The goal is an in-plane stress of 1.44 GPa for MgZn4Cd3O8 (P3m1), with a tolerance of 0.30 GPa. We vary the biaxial strain in the (0001) plane and calculate each case with MACE-MPA-0 in MACE. Only a fixed set of settings can be run: -2, -1, +1 and +2 %.

The first run, at -2 %, gives -3.20 GPa. Here the result is too low. Since more stretching needs more tensile stress, we can tell where to look rather than guess. The next run uses +1 %, and it yields 1.48 GPa. We are now within the tolerance, and the search is complete. Between the runs, an interpolation places exactly 1.44 GPa at about +0.97 %.